I looked for the biaxial strain in the (0001) plane at which BAs (wurtzite) has a strain normal to the plane of -0.139 %, allowing 0.030 % either way, and used WC in GPAW 26.7.0 for every run. The settings are limited to -2, -1, +1 and +2 %, so any run has to use one of them.

My first run was at -1 %. It gave 0.160 %. The current value is too high. A crystal that is stretched in a plane usually gets thinner across it, so I chose +1 % as the next setting. It gave -0.145 %.

Since this lies within the tolerance, no further runs were needed. The search took two runs in total. Exactly -0.139 % would be reached at about +0.96 %, by interpolation between the runs.